Among 14 crystals that contain aluminium, a crystal with a band gap of 1.93 eV (tolerance 0.10 eV) was sought. Each candidate was calculated in turn with PBEsol in VASP. Values of mean nearest-neighbour distance for all candidates, taken from previous calculations, were as follows.

```
candidate	mean nearest-neighbour distance (Å)
CaLiAlF6 (P-31c)	1.8880
Y2ScAlGa4N8 (P3m1)	1.9848
Al2CuO4 (spinel)	1.9182
Al2Ga2InP5 (R3m)	2.3744
Al3Ni (P2_1/m)	2.5180
MgZn2Al2Si3N8 (Pm)	1.8086
AlGa5P6 (R3)	2.3535
Al2PbTe4 (I422)	2.7498
Al2GaInSbAs3 (P1)	2.5030
GaAlN2 (Ima2)	1.9047
Al5InSb4As2 (Cm)	2.5653
AlAuTeS (I2_12_12_1)	2.4341
Sc2Al3GaIn2N8 (C2/m)	2.1177
Cr4AlGa (P4/nmm)	2.4348
```

For crystals that contain aluminium, earlier results indicated that the band gap was mostly smaller where the mean nearest-neighbour distance was larger. The search made use of this.

1. The first candidate was Al5InSb4As2, with a band gap of 0.50 eV.
2. Too low. The next candidate, AlGa5P6, had a smaller mean nearest-neighbour distance (2.3535 Å) and gave 1.41 eV.
3. To bring the value up, a smaller mean nearest-neighbour distance was needed. Sc2Al3GaIn2N8, at 2.1177 Å, was calculated and returned 1.97 eV.

This crystal satisfied the criterion, and the search was closed.